To find the biaxial strain in the (010) plane at which the mean nearest-neighbour distance of LiTl2Bi3Se6 (C2/m) comes to 2.9698 Å (within 0.0020 Å), I ran PET-OMat-S calculations in UPET. As for the grid, it covers -1.5, -0.75, 0, +0.75 and +1.5 % and nothing in between, since no other settings could be run.

A first run at 0 % yields 2.9794 Å. Given that stretching a crystal usually moves its atoms apart and that the result is too high, -0.75 % is next. That run returned 2.9729 Å.

Still short of the target after a step the right way, so the run goes on to -1.5 %. It gives 2.9653 Å. The search ends without a match. Results for -1.5 % and -0.75 % bracket 2.9698 Å, yet both miss the tolerance. Of the two, -0.75 % is closer (2.9729 Å). A linear estimate puts the target at about -1.06 %.